At which biaxial strain in the (111) plane does the in-plane stress of AlNi (CsCl type) come to 2.8 GPa, within 0.5 GPa? This is determined below with PBE in VASP. The settings considered here are restricted to -1.5, -0.75, +0.75 and +1.5 %.

A first calculation at +1.5 % gives 5.0 GPa.

It is known that more stretching needs more tensile stress. With the current value too high, the calculation was therefore repeated at -0.75 %, which yielded -2.8 GPa.

From a straight line through the two most recent results, the target is expected at about +0.87 %. The run is made at +0.75 %, the nearest available setting, and gives 2.6 GPa.

With this value, the target of 2.8 GPa is met within the tolerance, so the search was ended after three runs.